## Biaxial strain in the (10-10) plane needed to reach a target mean nearest-neighbour distance for ScAlInN3 (P3m1)

At which biaxial strain in the (10-10) plane does the mean nearest-neighbour distance of ScAlInN3 (P3m1) reach 2.1403 Å, within 0.0020 Å? Calculations with LDA in VASP answer this. Runs are possible only at -2.25, -1.5, -0.75 and 0 %.

With 0 % as the starting point, the value is 2.1547 Å. So far the result is too high. Because stretching a crystal usually moves its atoms apart, the search turns to -1.5 %. The run there gives 2.1276 Å. Drawing a straight line through the last two points puts the target near -0.80 %, so -0.75 % comes next and gives 2.1410 Å. Target reached: -0.75 % gives 2.1410 Å, close enough to 2.1403 Å, after three runs in all.